### Target lattice parameter a for ScNi2 (cubic Laves): search over the pressure

This page records a search for the pressure that gives ScNi2 (cubic Laves) a lattice parameter a of 6.6866 Å, within 0.0060 Å. All runs were made with PBEsol in VASP 6.6.1. Only the settings 0, 2.5, 5 and 10 GPa can be used for the runs.

A first run at 2.5 GPa gives 6.7780 Å. Because pressure usually shortens the lattice parameters, a value that is too high indicates on which side the next setting should lie. The setting 5 GPa was taken and yielded 6.7456 Å.

A straight line through the last two runs reaches the target at about 9.6 GPa. The nearest available setting, 10 GPa, gives 6.6865 Å. The result lies close enough to the target, and no further runs are needed. In total, three runs were made.